Finding a crystal with a set maximum zone-centre phonon frequency without LO shift among crystals that contain fluorine

Among 16 crystals that contain fluorine, we looked for a maximum zone-centre phonon frequency without LO shift of 999.78 cm⁻¹ to within 20.00 cm⁻¹, calculating one candidate at a time with PBEsol in VASP. Each candidate's mean atomic mass was available before the search:

```
candidate     structure  mean atomic mass (u)
SrZnSbF          P4/nmm                 73.44
HgPtF6             R-3m                 63.71
K2NaAlF6          Fm-3m                 24.22
KSrGeO3F          P-6m2                 38.05
MgHF       half-Heusler                 14.77
CaZnSbF          P4/nmm                 61.55
SrF2              P-62m                 41.87
Ag2PtF6           P-3m1                 58.31
RbLiMgF4         P4/mmm                 27.53
PbF3              Fm-3m                 66.05
Sr2OF2             Cmmm                 45.85
CdPtF6              R-3                 52.68
SrBrF          P6_3/mmc                 62.17
NaYF4              R-3m                 31.31
BaZnAsF          P4/nmm                 74.16
LiTlGeF6          F-43m                 44.22
```

We used a trend from earlier results for crystals that contain fluorine: those with a higher mean atomic mass mostly have a lower maximum zone-centre phonon frequency without LO shift.

A first calculation for KSrGeO3F gave 832.82 cm⁻¹. Since the result was too low, we chose K2NaAlF6, with a lower mean atomic mass (24.22 u). Its result was 582.58 cm⁻¹. The result for K2NaAlF6 moved away from the target, against the rule of thumb, so the mean atomic mass was not all that counted. The search went on. Since the result was too low, we chose MgHF, with a lower mean atomic mass (14.77 u). Its result was 1012.42 cm⁻¹. The result was within the tolerance, and the search ended with this crystal.